The question addressed here is which of 8 crystals of space group I-42m that contain selenium has a lattice parameter a of 5.725 Å, within 0.020 Å. The lattice parameter a is calculated with PET-MAD-S 1.6 in UPET for one candidate at a time. For all candidates the mean atomic mass is known in advance, as the following table shows.

| candidate | mean atomic mass (u) |
|---|---|
| CdCu2GeSe4 | 79 |
| ZrHf2SnSe8 | 100 |
| Al4GeSb2Se | 63 |
| Cu2HgSnSe4 | 95 |
| MgCd2HgSe4 | 96 |
| Li2MgGeSe4 | 53 |
| Ga4GeSb2Se | 84 |
| In4GeSb2Se | 107 |

The choice of candidates is guided by earlier results for crystals of space group I-42m that contain selenium, in which the lattice parameter a is mostly larger where the mean atomic mass is higher.

The search opens with ZrHf2SnSe8, for which the lattice parameter a comes to 6.503 Å. The result is too high, so a candidate with a lower mean atomic mass is needed, and Li2MgGeSe4, at 53 u, gives 5.727 Å. With this result, the crystal in question is identified as the one that was sought, after two runs in total.